## Share of La replaced by Y as a control parameter for the formation energy of La3LuO6 (Cm)

Calculations at the MACE-MPA-0 level with MACE 0.3.16 were used to find the share of La replaced by Y for which the formation energy of La3LuO6 (Cm) equals -3.637 eV/atom to within 0.003 eV/atom. Runs can be performed only at the settings 0, 33.3, 66.7 and 100 %, and no intermediate values are accessible.

A first run at 33.3 % gave -3.613 eV/atom.
A second run at 100 % was made to determine the direction, since the first value was too high. It yielded -3.672 eV/atom.
A linear estimate based on the last two results places the target near 60 %. The closest available setting is 66.7 %, at which -3.637 eV/atom was obtained.
This is within the tolerance, and the search was therefore ended.